Selecting among crystals of space group C222 by Debye temperature

Which of 12 crystals of space group C222 has a Debye temperature of 186.2 K, within 20.0 K? The Debye temperature is determined for one candidate at a time with UPET using PET-MAD-S 1.6. Earlier calculations provide the volume per atom for every candidate, as summarised below.

```json
[
  {"candidate": "AuPdPb8", "volume per atom (Å³)": 28.8},
  {"candidate": "WMo2Si6", "volume per atom (Å³)": 13.3},
  {"candidate": "HfTa2Si6", "volume per atom (Å³)": 14.8},
  {"candidate": "Ti2NbVSi8", "volume per atom (Å³)": 13.7},
  {"candidate": "In3SbP2", "volume per atom (Å³)": 28.5},
  {"candidate": "HfTi2VSi4Ge4", "volume per atom (Å³)": 15.0},
  {"candidate": "In8CuAu", "volume per atom (Å³)": 23.8},
  {"candidate": "AlGa4InAs6", "volume per atom (Å³)": 23.7},
  {"candidate": "Ti2VGe6", "volume per atom (Å³)": 15.3},
  {"candidate": "In3AsP2", "volume per atom (Å³)": 26.6},
  {"candidate": "Ti2TaGe6", "volume per atom (Å³)": 15.8},
  {"candidate": "Ta2NbGe6", "volume per atom (Å³)": 16.0}
]
```

Earlier results for crystals of space group C222 show that those with a larger volume per atom mostly have a lower Debye temperature, and this trend guided the choice of candidates.

The first calculation, for Ta2NbGe6, returns 436.5 K.

Too high a result leads next to In8CuAu, whose volume per atom of 23.8 Å³ is larger, and the calculation gives 128.3 K.

The linear estimate points to a volume per atom of about 22.3 Å³, and among the crystals still available AlGa4InAs6, at 23.7 Å³, lies closest. It gives 311.8 K.

Taken together, the results obtained so far and the rule that guided the search place the desired crystal at a volume per atom between 23.7 Å³ and 23.8 Å³, yet none of the untried candidates falls within that window. The closest value came from In8CuAu, at 128.3 K.